For ZrB2 (P6/mmm) we seek the share of Zr replaced by Al that brings its maximum zone-centre vibration frequency to 879 cm⁻¹, allowing a tolerance of 10 cm⁻¹. The calculations are run with r2SCAN in VASP. Only the settings 0, 33.3, 66.7 and 100 % can be computed. Intermediate values are not available.

The first run, at 100 %, gives 1000 cm⁻¹. The opening run, at an extreme setting, gave too high a value. That leaves settings on a single side. Next is 66.7 %, with a result of 956 cm⁻¹. The straight line through the last pair of points crosses the target at about 8 %, so the next run is at 0 %, the nearest setting. It yields 772 cm⁻¹. A linear estimate from the last two runs puts the target at roughly 39 %. The nearest setting we can use is 33.3 %, and there the result is 875 cm⁻¹. The run at 33.3 %, giving 875 cm⁻¹, satisfies the condition, and the search ends after four runs.